Here the question was which of 11 crystals that contain nitrogen reaches a band gap of 0.38 eV, to within 0.08 eV. The candidates were done one after another with TPSS in VASP. The crystal structures themselves had been relaxed beforehand with a different method, PBEsol. For each candidate, the mean atomic mass is already known, as listed below.

| candidate | structure | mean atomic mass (u) |
|---|---|---|
| Y2ScInN4 | R-3m | 49 |
| TaMoN2 | P4/mmm | 76 |
| CaTiN2 | I-42d | 29 |
| Mn3NiN | P-4m2 | 48 |
| Sc4GaInN6 | Cm | 37 |
| Ga2InN3 | P3m1 | 49 |
| NbN | wurtzite | 53 |
| GaN | wurtzite | 42 |
| V3Ga2N | P4_132 | 51 |
| Si3Pb3N8 | R3 | 58 |
| La3InN | Pm-3m | 109 |

A helpful pattern from earlier work on crystals that contain nitrogen is that those with a higher mean atomic mass mostly have a smaller band gap. We can use that to decide which candidate to try.

1. Starting with Y2ScInN4, the calculated band gap is 0.84 eV.
2. The result is above the target. I therefore moved to a crystal with a higher mean atomic mass, namely Si3Pb3N8 (58 u), which gives 0.31 eV.

This crystal is the answer, since its result is within the tolerance of the target.